## La2Ti3NiO10 (I-4m2): reaching a target density by varying the biaxial strain in the (110) plane

Question: at which biaxial strain in the (110) plane does the density of La2Ti3NiO10 (I-4m2) reach 5.64 g/cm³, within 0.02 g/cm³? Calculations with PBEsol in VASP 6.6.1 answer it. Runs are available only at -1.5, 0, +1.5 and +3 %.

The search starts at 0 %. The result is 5.75 g/cm³.

The value is too high, and stretching a crystal usually lowers its density. So +1.5 % comes next. It gives 5.64 g/cm³.

The run at +1.5 % gives 5.64 g/cm³, which meets the target. Total: two runs.